Search over biaxial strain in the (100) plane for a target volume per atom of BaSrO4 (Cmmm)

For BaSrO4 (Cmmm), I searched for the biaxial strain in the (100) plane that brings the volume per atom to 16.13 Å³ ± 0.02 Å³. All runs used MACE-MPA-0 in MACE. In this setup, runs are possible only at -1, -0.5, 0, +0.5 and +1 %.

The first run, at -1 %, gave 16.02 Å³. The value so far is too low. Since stretching a crystal usually gives it more volume, I moved to -0.5 %, which gave 16.13 Å³. The result lies within the tolerance of the target, so no further runs are needed.